At which pressure does the mean nearest-neighbour distance of ZrC (rock salt) come to 2.3043 Å? The answer is found by calculations with PBE in Quantum ESPRESSO. A deviation of up to 0.0020 Å is accepted. Calculations are restricted to the settings 0, 4, 8, 12 and 16 GPa.

Run one uses 0 GPa. It yields 2.3538 Å. The current value is too high. It is known that pressure usually brings the atoms closer together. The search therefore moves to 8 GPa, which gives 2.3276 Å.

The linear estimate through the two latest points is 15.1 GPa. Rounded to an available setting, this is 16 GPa. The calculation there gives 2.3046 Å. The target of 2.3043 Å is reached within the tolerance. The search stops after three runs.